Finding the pressure that gives CdTe (wurtzite) a chosen minimum direct gap

Target: a minimum direct gap of 1.537 eV for CdTe (wurtzite), within 0.020 eV. The setting to vary is the pressure. All runs use r2SCAN in VASP. The search is limited to 0, 1.5, 3, 4.5 and 6 GPa. Runs cannot be made at any other setting.

The first run is at 1.5 GPa. It gives 1.315 eV. The value is too low. With only one run, the right direction is unclear. The second run, at 3 GPa, gives 1.414 eV.

The last two runs suggest, on a straight line, a setting of about 4.9 GPa. The nearest available one is 4.5 GPa. At 4.5 GPa, the value is 1.501 eV. The value moved toward the target but stopped short. So the next run goes further, to 6 GPa. The result is 1.577 eV. Settings 4.5 GPa and 6 GPa are adjacent. One result lies above 1.537 eV and the other below. Neither falls within the tolerance. The search stops here. The nearest result is 1.501 eV, from 4.5 GPa. A straight-line estimate for the target is about 5.2 GPa.